# Looking among crystals that contain arsenic for a set volume per atom

The search covers 11 crystals that contain arsenic, looking for a volume per atom of 17.972 Å³ give or take 0.500 Å³. Each candidate is calculated in turn, with PBEsol in VASP.

Below are the candidates and their already known mean atomic mass.

```
candidate     structure  mean atomic mass (u)
NbAs2              C2/m                    81
TaNb3AsP3          Pmm2                    78
AlIn3As4          P-4m2                    84
AlGa2InSb3As         Pm                    90
Mg3ZnSi4As8          P1                    53
GaIn5As6           Pmm2                    91
Nb2Fe2SbAs        P-4m2                    82
AlInAsP              Cm                    62
LaAsTe             Pnma                   114
GaIn4As5             Cm                    90
Cu6Sb3As           R-3m                    82
```

Earlier results for crystals that contain arsenic show that those with a higher mean atomic mass mostly have a larger volume per atom. This guides the choice here, though the rule is drawn from crystals that contain arsenic only. Cu6Sb3As is calculated first and gives 19.561 Å³. Since the value is too high, TaNb3AsP3 is chosen for its lower mean atomic mass of 78 u. Its result is 15.912 Å³. On a linear estimate the target needs a mean atomic mass of about 80 u. Among the remaining candidates, NbAs2 is closest at 81 u. Its result is 17.719 Å³. This is the crystal in question, and the search ends.